Which of 11 crystals that contain gallium has a minimum direct gap of 1.280 eV, within 0.080 eV? I calculated the minimum direct gap with PBEsol in FLEUR, one candidate at a time. Before the calculations, the crystal structures had been relaxed with PBE.

The mean atomic mass of each candidate is already known and is listed below.

| candidate | structure | mean atomic mass (u) |
|---|---|---|
| AlGa2InO6 | Cm | 38 |
| GaP | R-3m | 50 |
| ScGaN2 | R-3m | 36 |
| YGa2N3 | P-3m1 | 45 |
| Al5Ga3N8 | P-4 | 29 |
| YAl2GaN4 | Cmmm | 34 |
| YSc2GaN4 | P4mm | 38 |
| AlGa5N6 | P31m | 38 |
| Ga2AsP | R3m | 61 |
| NbGaC2 | P6_3mc | 47 |
| Sc3GaN4 | P-6m2 | 33 |

I relied on a trend seen in earlier results for crystals that contain gallium: where the mean atomic mass is higher, the minimum direct gap mostly falls.

A first run for Ga2AsP gives 0.659 eV.

Too low, so I looked for a lower mean atomic mass and took GaP (50 u). The result is 1.038 eV.

The linear estimate from the last two results is a mean atomic mass of about 43 u. Among the remaining crystals, YGa2N3 with 45 u is nearest, and its result is 1.317 eV.

This crystal is the one I was looking for.